**Dependence of the minimum direct gap of LaYAl2O6 (I-42m) on the biaxial strain in the (100) plane**

For LaYAl2O6 (I-42m), the biaxial strain in the (100) plane is varied until the calculated minimum direct gap equals 3.37 eV within 0.02 eV. All runs use PBE in SIESTA 5.4.2. All structures had first been relaxed using PBEsol, and these calculations start from the relaxed geometries. Calculations are available only at the settings 0, +1, +2 and +3 %.

The initial run is made at 0 % and gives 3.69 eV. First run: extreme setting, value too high. Only the settings on one side remain, so +1 % comes next. Result: 3.59 eV.

The last two results, joined by a straight line, point to about +3.2 %. Since the nearest available setting is +3 %, the next run is made there. It gives 3.36 eV. That result is within the tolerance, and the search is complete after three runs.

All of the runs described so far are collected in the following table in the order in which they were made.

| strain (%) | minimum direct gap (eV) |
|---|---|
| 0 | 3.69 |
| 1 | 3.59 |
| 3 | 3.36 |